### The lattice parameter b of NiPdPt2Si4 (Pm) as a function of pressure: work so far

At which pressure does NiPdPt2Si4 (Pm) reach a lattice parameter b of 3.440 Å, within 0.003 Å? We settle this with PET-MAD-S 1.6 calculations done in UPET. The setup allows runs at 0, 2, 4 and 8 GPa only, and nothing in between.

Our first calculation was done at 2 GPa. It gives 3.455 Å. Our current value was too high. Physics helps here: pressure usually shortens the lattice parameters. That fixes the side of the next setting, 8 GPa, and the run there gave 3.413 Å.

The last two runs define a straight line that crosses the target at about 4.1 GPa. At 4 GPa, the closest setting we can use, the result is 3.440 Å. This is within the tolerance. The search ends at 4 GPa, with 3.440 Å, after three runs in total.